Calculations with PBE in SIESTA are used to find a biaxial strain in the (001) plane for KTaO3 (cubic perovskite). At that setting, the mean nearest-neighbour distance should equal 2.157 Å within 0.003 Å. Runs are possible at -3.6, -2.4, -1.2 and 0 %, and at no other setting.

The first setting is 0 %. It gives 2.177 Å. The current value is too high. We recall that stretching a crystal usually moves its atoms apart. This points to −2.4 % as the next setting, and the calculation gives 2.138 Å.

Drawing a straight line through the last two points, we expect the target near −1.2 %. The run at −1.2 %, the nearest setting, gives 2.158 Å. That value falls within the tolerance, and the search stops here.